Using r2SCAN in VASP 6.6.1, we vary the biaxial strain in the (0001) plane for NaAuC2N2 (R-3) until its density comes to 4.41 g/cm³, within 0.01 g/cm³. Keep in mind that runs can be done only at -1, -0.5, 0, +0.5 and +1 %.

The first run, at +1 %, gives 4.31 g/cm³. So far the result is too low, and stretching a crystal usually lowers its density. That points to +0.5 % as the next setting. It gives 4.34 g/cm³. A linear estimate from the last two runs puts the target near -0.67 %. We run at -0.5 %, the closest setting available, and get 4.41 g/cm³. At -0.5 %, the result of 4.41 g/cm³ meets the target of 4.41 g/cm³, after three runs.